### Search over biaxial strain in the (001) plane for a target minimum direct gap of SiGe (zinc blende)

The question addressed is at which biaxial strain in the (001) plane the minimum direct gap of SiGe (zinc blende) reaches 1.49 eV, within 0.03 eV. This is answered by PBEsol calculations in VASP. Only the settings -0.75, 0, +0.75 and +1.5 % are available for the runs.

A first run was made at 0 %, giving 1.55 eV. A second run at -0.75 % was needed, because the value was too high and one run alone gives no direction. It yielded 1.61 eV. A linear estimate from the last two runs places the target near +0.75 %. The closest available setting is +0.75 %, where 1.39 eV was obtained. With 0 %, the closest result of 1.55 eV is obtained, but it is not within the tolerance. The target of 1.49 eV is enclosed by the results for the neighbouring settings 0 % and +0.75 %. If a straight line is drawn between these two results, the target is reached at about +0.28 %.

The runs reported so far are collected in the following table, in the order in which they were made.

```
strain (%),minimum direct gap (eV)
0,1.55
-0.75,1.61
0.75,1.39
```